The task is to find which of 9 films that contain cadmium has an electron affinity of 4.67 eV, within 0.03 eV. The electron affinity is calculated for one candidate at a time, with PBEsol in VASP 6.6.1. Previous calculations provide the mean nearest-neighbour distance of all candidates. The table below lists them.

<table>
<tr><th>candidate</th><th>crystal structure</th><th>film</th><th>mean nearest-neighbour distance (Å)</th></tr>
<tr><td>BaCdAsF(100)</td><td>P4/nmm</td><td>4.4 Å</td><td>2.57</td></tr>
<tr><td>Cd2SnPb2S5(11-20)</td><td>R3m</td><td>4.0 Å</td><td>2.56</td></tr>
<tr><td>CdSiN2(11-20)</td><td>R3m</td><td>9.4 Å</td><td>1.82</td></tr>
<tr><td>Ga4CdAs4S(11-20)</td><td>R3m</td><td>4.0 Å</td><td>2.37</td></tr>
<tr><td>SrCd2As2(10-11)</td><td>P-3m1</td><td>6.8 Å</td><td>2.74</td></tr>
<tr><td>Zn3Cd2Te2S3(11-20)</td><td>R3m</td><td>6.1 Å</td><td>2.39</td></tr>
<tr><td>SrCd2Sb2(11-20)</td><td>–</td><td>9 Å, Sb at the surface</td><td>2.92</td></tr>
<tr><td>Cd2HgS3(11-20)</td><td>P3m1</td><td>4.1 Å</td><td>2.45</td></tr>
<tr><td>Cd4HgTe5(11-20)</td><td>R3m</td><td>4.6 Å</td><td>2.74</td></tr>
</table>

Among films that contain cadmium, a larger mean nearest-neighbour distance mostly goes with a smaller electron affinity. The search uses this to pick candidates. The first run is for SrCd2As2(10-11). It gives 3.21 eV. The result is too low. So the search turns to a smaller mean nearest-neighbour distance. The choice is CdSiN2(11-20), at 1.82 Å. Its result is 4.69 eV. This value is close enough to the target. No further crystal is checked.